Matching a target bulk modulus within crystals of the Cu3Au type

The question is which of 14 crystals of the Cu3Au type reaches a bulk modulus of 272.08 GPa, within 9.00 GPa. Each candidate is calculated in turn, with PBE in SIESTA. Known values of volume per atom from earlier calculations are given in the table for each candidate.

<table>
<tr><th>candidate</th><th>volume per atom (Å³)</th></tr>
<tr><td>Cu3As</td><td>13.350</td></tr>
<tr><td>ZnAu3</td><td>17.286</td></tr>
<tr><td>InAg3</td><td>19.193</td></tr>
<tr><td>AlAu3</td><td>17.299</td></tr>
<tr><td>Au3Pt</td><td>17.570</td></tr>
<tr><td>AgPd3</td><td>15.861</td></tr>
<tr><td>TaRu3</td><td>14.837</td></tr>
<tr><td>FeIr3</td><td>14.032</td></tr>
<tr><td>Zn3W</td><td>14.165</td></tr>
<tr><td>NbRu3</td><td>14.814</td></tr>
<tr><td>Al3Ag</td><td>16.924</td></tr>
<tr><td>Li3Cd</td><td>18.190</td></tr>
<tr><td>Au3As</td><td>18.722</td></tr>
<tr><td>InCd3</td><td>23.633</td></tr>
</table>

Earlier results for crystals of the Cu3Au type show a trend. Those with a larger volume per atom mostly have a lower bulk modulus. This guides the choice of candidates.

The search starts with InCd3. Result: 40.76 GPa. The last result is too low, so the search moves to a smaller volume per atom. AgPd3 (15.861 Å³) gives 143.23 GPa. This is too low. The next choice is FeIr3, whose volume per atom is smaller, at 14.032 Å³. It gives 266.64 GPa. This is the crystal we were looking for. No further candidate is needed.